The goal is a transverse strain of 0.153 % for Sr2NiTeO6 (I4/m), with a tolerance of 0.030 %, and the setting we vary is the strain along [001] under uniaxial stress. Each run is a MACE-MPA-0 calculation in MACE 0.3.16. Runs exist for -1, -0.5, +0.5 and +1 %. Those are the only settings we can pick from.

The first run, at +1 %, gives -0.321 %.

The value so far is too low. We know that a crystal that is stretched in one direction usually shrinks across it, so the next setting should lie on the side that corrects this. That points to -0.5 %, which gives 0.152 %.

This is close enough to the target of 0.153 %, and we can stop.